To settle which biaxial strain in the (001) plane yields a mean nearest-neighbour distance of 1.995 Å for Mg2ZnCdO4 (Pm), within 0.001 Å, a series of PBEsol calculations was run in the unnamed plane-wave code. Because runs can only be performed at -0.8, 0, +0.8 and +1.6 %, the question comes down to choosing among these settings.

The search begins at 0 %, where the result is 1.990 Å. It is known that stretching a crystal usually moves its atoms apart. Since the value found so far is too low, the search shifts accordingly to +1.6 %, where the result is 2.000 Å. On a linear estimate, the target lies at about +0.80 %. The nearest setting that can be used is +0.8 %, and it gives 1.995 Å. That is within the tolerance, so the search ends there, after three runs.